The task: find the pressure at which CaIrS2O (Cmcm) has a mean nearest-neighbour distance of 2.2397 Å, give or take 0.0020 Å. Calculations with PBE, run in CP2K, will answer it. Before you choose, check which settings are available. The calculations exist only for 0, 2.5, 5, 7.5 and 10 GPa.

As a first run, we take 5 GPa. This gives 2.2505 Å. So far the value is too high. Since pressure usually brings the atoms closer together, the next setting should lie on the side this points to, so we try 10 GPa. It gives 2.2323 Å. Using a straight line through the two latest results, the estimate is about 8.0 GPa. The closest setting we can use is 7.5 GPa, and it yields 2.2411 Å. That is within the tolerance, so 7.5 GPa is the answer, with 2.2411 Å after three runs.

All of the runs discussed so far are collected in the following table, from first to last.

```
pressure (GPa),mean nearest-neighbour distance (Å)
5,2.2505
10,2.2323
7.5,2.2411
```